Among 13 crystals that contain titanium, a crystal with a density of 12.8 g/cm³, within 0.2 g/cm³, was sought by calculating the density of one candidate after another with SevenNet-l3i5 in SevenNet 0.13.0. For all candidates, the mean atomic mass is known beforehand, as shown below.

| candidate | structure | mean atomic mass (u) |
|---|---|---|
| Sr2TiSnO6 | Fm-3m | 44 |
| TiPt | Pmma | 121 |
| Ti6TaWC8 | P2/m | 47 |
| Ti2GeO4 | spinel | 33 |
| CaSc2TiO6 | R3 | 27 |
| Mg2ZrTiO6 | P4/mmm | 28 |
| ZrTi3CrN5 | I4mm | 36 |
| ZrTi3Si4 | P2_1/m | 43 |
| TiSiN2O | Cc | 24 |
| Ti2WMoSi4 | Pmm2 | 61 |
| Ti3Bi4O12 | C2/m | 62 |
| Mg2ZrTiO6 | P4/mcc | 28 |
| TiSnPb2O6 | R3m | 68 |

In earlier results for crystals that contain titanium, the mean atomic mass and the density mostly rise together, and this relation guided which candidate came next. Starting with TiSnPb2O6, the calculation gives a density of 8.3 g/cm³. This is too low, so a crystal with a higher mean atomic mass is taken next: TiPt, with a mean atomic mass of 121 u. It gives 12.8 g/cm³. This crystal is therefore the one that was sought, and the search ended there.